### Which share of Cd replaced by Mg brings Cd6Te5Se (Cm) to the wanted lattice parameter b

Here is how I looked for the share of Cd replaced by Mg that brings the lattice parameter b of Cd6Te5Se (Cm) to 4.528 Å, within 0.002 Å. All runs used PBEsol in VASP. For the setting itself, the options are limited to 0, 33.3, 50, 83.3 and 100 %.

I started at 100 %, which gave 4.508 Å.

After the first result came back too low at an end of the range, the search could only go one way. 83.3 % was next in line and returned 4.516 Å.

A straight line through the last two runs reaches the target at about 58 %. The nearest setting available is 50 %, which gave 4.528 Å.

With that, the target of 4.528 Å is met within the tolerance, and the search is done.